We look for a crystal among 12 crystals of three elements with a phonon-limited resistivity at 300 K of 15.51 μΩ cm. A result within 1.00 μΩ cm counts. Each candidate is calculated on its own with r2SCAN in the unnamed code. The table below lists the Drude plasma energy of each candidate. These values come from earlier calculations.

| candidate | Drude plasma energy (eV) |
|---|---|
| TaAlC2 (R-3m) | 4.604 |
| Ti3C2N (I4/mmm) | 5.323 |
| Ti2NiW (P4/mmm) | 4.886 |
| TiAl2Ni (P4/mmm) | 4.316 |
| Sr3MgO (Pm-3m) | 3.112 |
| VMoN2 (P-6m2) | 4.313 |
| Y3Mg2In (P-3m1) | 2.796 |
| TiAlC2 (R-3m) | 5.748 |
| NbVMo2 (F-43m) | 7.542 |
| Ti2GaC (R-3m) | 4.032 |
| Nb2PtSi2 (Immm) | 3.515 |
| Ti2AlMo (P4/mmm) | 4.173 |

I used a trend from earlier results for crystals of three elements. In these, a higher Drude plasma energy mostly comes with a lower phonon-limited resistivity at 300 K.

First we calculate TaAlC2. It gives 27.85 μΩ cm. The value is too high, so the next crystal needs a higher Drude plasma energy. We try TiAlC2 (5.748 eV) and get 14.45 μΩ cm. A linear estimate from the last two results gives a Drude plasma energy of about 5.658 eV. Ti3C2N is the closest of the remaining candidates, with 5.323 eV. It gives 14.54 μΩ cm. The value is close enough to 15.51 μΩ cm. This crystal is the answer.